The question is at which thickness of a film with (11-20) faces the ionisation energy of AlInSbAs (P3m1) reaches 5.417 eV, to within 0.030 eV. Calculations with the unnamed code at the HISS level are used to answer it. All structures had been relaxed beforehand at the HSE06 level. Calculations are, however, available only at 4.3, 8.6, 13 and 17.3 Å, so the answer must be drawn from these settings alone.

Starting at 8.6 Å, one obtains 5.685 eV. The result lies above the target, but one run cannot indicate the direction to move. A second run at 4.3 Å gives 5.965 eV. The direction was wrong. A run at 13 Å, on the opposite side, gives 5.519 eV. Since the previous step fell short, the setting is advanced to 17.3 Å, where the result is 5.433 eV. The result lies within the tolerance, so no further runs are needed.

For reference, every run is gathered in the following table, arranged in the order in which it was made.

\begin{tabular}{lr}
\hline
thickness (Å) & ionisation energy (eV) \\
\hline
8.6 & 5.685 \\
4.3 & 5.965 \\
13 & 5.519 \\
17.3 & 5.433 \\
\hline
\end{tabular}